Screening crystals of space group Pmn2_1 for a chosen minimum direct gap

We search 10 crystals of space group Pmn2_1 for a minimum direct gap of 3.197 eV, within 0.100 eV, calculating one candidate after another with PBE in VASP. The mean atomic mass of each candidate is already known and listed here.

```
candidate	mean atomic mass (u)
RuAsP	69
SiGe2	58
CdSiO3	38
GaInAsP	73
Si3Ge	39
CdSO4	35
OsAsP	99
Li3VO4	17
YHO2	30
FePCl	41
```

In earlier results for crystals of space group Pmn2_1, the minimum direct gap was mostly smaller where the mean atomic mass was higher. This tells us which candidate to try next.

The first candidate is RuAsP, and its minimum direct gap comes out as 0.877 eV.

Too low, which points to a lower mean atomic mass. CdSO4, at 35 u, gives 3.222 eV.

That matches the target 3.197 eV within the tolerance, so this is the crystal we wanted.